Among 12 crystals of four elements, one with a maximum zone-centre phonon frequency without LO shift of 349 cm⁻¹ within 20 cm⁻¹ is sought. Candidates are calculated one after another using SevenNet-0 in SevenNet.

The volume per atom of every candidate is known from earlier calculations and is given in the following table.

| candidate | volume per atom (Å³) |
|---|---|
| CoPtRu2Si8 (R-3m) | 14.7 |
| Sc2Ge3Te3Se3 (C2/m) | 26.7 |
| ZrHfNb2O8 (I-4) | 11.4 |
| Al2Ga3Sb2As3 (I-4m2) | 26.1 |
| Li2PdPbO4 (I-4m2) | 11.4 |
| Ba2CaTi3O9 (P4/mmm) | 12.7 |
| La2HfFeS6 (Fm-3m) | 20.5 |
| YAlIn2N4 (Cmmm) | 12.3 |
| YVCoAg (Amm2) | 18.9 |
| LuYSc2O6 (P-6m2) | 13.6 |
| Nb2V2WMo (C2/m) | 16.3 |
| Al4AgPtRu2 (R-3m) | 14.3 |

For crystals of four elements, previous results show a lower maximum zone-centre phonon frequency without LO shift in most cases where the volume per atom is larger. This relation directs the search.

YVCoAg is taken first and gives 250 cm⁻¹. A result below the target calls for a crystal with a smaller volume per atom. The next candidate, Nb2V2WMo (16.3 Å³), gives 221 cm⁻¹. For Nb2V2WMo, the value departs from the target rather than approaching it. The volume per atom thus accounts for only part of the variation, and further candidates are needed. As the result falls short of the target, the next candidate has a smaller volume per atom. This is Ba2CaTi3O9, at 12.7 Å³, which gives 784 cm⁻¹. A straight line through the last two results places the target at a volume per atom of about 15.5 Å³. Of the remaining candidates, CoPtRu2Si8 comes closest (14.7 Å³) and gives 354 cm⁻¹. The result matches the target of 349 cm⁻¹ within the tolerance, so this is the crystal that was looked for.